A target formation energy among crystals that contain aluminium

Task: find, among 8 crystals that contain aluminium, a crystal whose formation energy is -0.611 eV/atom (tolerance 0.020 eV/atom). Method: PBE, program: GPAW 26.7.0, one candidate per run.

The table gives the mean nearest-neighbour distance of the candidates, taken from earlier calculations.

| candidate | structure | mean nearest-neighbour distance (Å) |
|---|---|---|
| AlIn6Sb7 | R3 | 2.800 |
| Al2CoRu | Heusler | 2.545 |
| Zr2Al3Tl3 | P-4m2 | 3.043 |
| BaAl4 | I4/mmm | 2.872 |
| Mn2AlW | Heusler | 2.556 |
| AlCu2Mo | P4/mmm | 2.584 |
| AlN | wurtzite | 1.907 |
| TiAlCu | P3m1 | 2.695 |

In earlier results for crystals that contain aluminium, the mean nearest-neighbour distance and the formation energy mostly rise together: a larger mean nearest-neighbour distance, a higher formation energy. This trend guides the search among the candidates.

For BaAl4, the first candidate, the calculated formation energy is -0.247 eV/atom. To lower the result, AlCu2Mo is taken next, with a smaller mean nearest-neighbour distance of 2.584 Å. It gives -0.004 eV/atom. AlCu2Mo breaks the rule of thumb: its result is further from the target. Other factors than the mean nearest-neighbour distance matter here. The search continues. Since the value exceeds the target, we move to a smaller mean nearest-neighbour distance and take AlN, whose mean nearest-neighbour distance is 1.907 Å. The result is -1.344 eV/atom. Too low, so a larger mean nearest-neighbour distance is chosen: Al2CoRu, at 2.545 Å. Result: -0.618 eV/atom. The result is within the tolerance, so this is the crystal that was looked for.